Among 10 crystals that contain bromine, a crystal with an elastic constant C12 of 79 GPa (tolerance 2 GPa) is sought. Candidates are calculated one after the other with PBEsol using VASP 6.6.1. The formation energy of each candidate is known from earlier calculations and is listed in the following table.

```
candidate	formation energy (eV/atom)
Zn2PBr (P-6m2)	-0.115
KZrPBr2 (P-6m2)	-1.241
KHfPBr2 (P-6m2)	-1.209
RbSr2AsBr2 (P-6m2)	-1.617
RbIBr2 (P4/mmm)	-0.944
RbBr (rock salt)	-1.858
Rb2PdBr4 (P4/mmm)	-1.303
CuBr (wurtzite)	-0.337
Cs2SnBr4Cl2 (I4/mmm)	-1.471
KTiPBr2 (P-6m2)	-1.092
```

For crystals that contain bromine, a higher elastic constant C12 has mostly been found together with a higher formation energy in earlier results, and candidates are chosen on this basis.

The first candidate is RbSr2AsBr2, and its elastic constant C12 comes out as 20 GPa. The value falls short of the target. Next, CuBr is chosen for its higher formation energy (−0.337 eV/atom), and 47 GPa is obtained. Too low a value calls for a higher formation energy, and Zn2PBr, with −0.115 eV/atom, is calculated next, yielding 78 GPa. The crystal looked for is thus identified, its result matching the target of 79 GPa.